### Finding the strain along [110] under uniaxial stress that gives CdCu2SnSe4 (I-42m) a chosen volume per atom

Using PBEsol in GPAW, we vary the strain along [110] under uniaxial stress for CdCu2SnSe4 (I-42m) until its volume per atom comes to 24.201 Å³, within 0.010 Å³. We can run the calculations at 0, +1, +2 and +3 %, and at no other settings.

At +1 %, the first result is 24.128 Å³. The value so far is too low. Since stretching a crystal usually gives it more volume, the next run uses +3 %, which gives 24.268 Å³. A straight line through the two latest results hits the target at about +2.0 %. The closest setting is +2 %, with a result of 24.200 Å³. The result lies within the tolerance, and the search is done after three runs.

The table below lists every run described above, in the order in which it was made.

| strain (%) | volume per atom (Å³) |
|---|---|
| 1 | 24.128 |
| 3 | 24.268 |
| 2 | 24.200 |